## Setting the elastic constant C13 of Os (hcp) through the pressure

The elastic constant C13 of Os (hcp) should reach 245.86 GPa, within 0.90 GPa. The pressure needed for this is found from PBEsol calculations in Quantum ESPRESSO 7.5. Calculations are available only at the following settings: 0, 1.5, 3 and 6 GPa.

At 0 GPa, the first run yields 236.52 GPa. A value that is too low at an extreme setting leaves one direction open. The search moves to 3 GPa, which gives 245.77 GPa. With this value inside the tolerance, the search is complete after two runs.